**A target maximum zone-centre phonon frequency without LO shift among crystals of the CsCl type**

Among 13 crystals of the CsCl type, which has a maximum zone-centre phonon frequency without LO shift of 116.8 cm⁻¹? We accept a deviation of 7.0 cm⁻¹. The maximum zone-centre phonon frequency without LO shift comes from PBE calculations in VASP 6.6.1, one candidate at a time. The table below shows the mean nearest-neighbour distance of each candidate, as found in earlier calculations.

| candidate | mean nearest-neighbour distance (Å) |
|---|---|
| CuW | 2.630 |
| AlCo | 2.470 |
| AgSn | 3.090 |
| AuIr | 2.758 |
| IrSi | 2.603 |
| NiRu | 2.525 |
| RbBr | 3.635 |
| MnAu | 2.770 |
| CsBr | 3.804 |
| CdAg | 2.938 |
| KBr | 3.499 |
| SrMg | 3.625 |
| ZrPt | 2.905 |

Among crystals of the CsCl type, those with a larger mean nearest-neighbour distance mostly have a lower maximum zone-centre phonon frequency without LO shift, according to earlier results. The search follows this.

Starting with CsBr, we obtain 54.8 cm⁻¹. Since the value is too low, the next candidate has a smaller mean nearest-neighbour distance. That is KBr, with 3.499 Å. Its result is 76.0 cm⁻¹. With a straight line through the last two results, we expect the target near a mean nearest-neighbour distance of 2.912 Å. We take ZrPt (2.905 Å) and get 116.7 cm⁻¹. The target was 116.8 cm⁻¹, and this crystal meets it. We stop after three runs.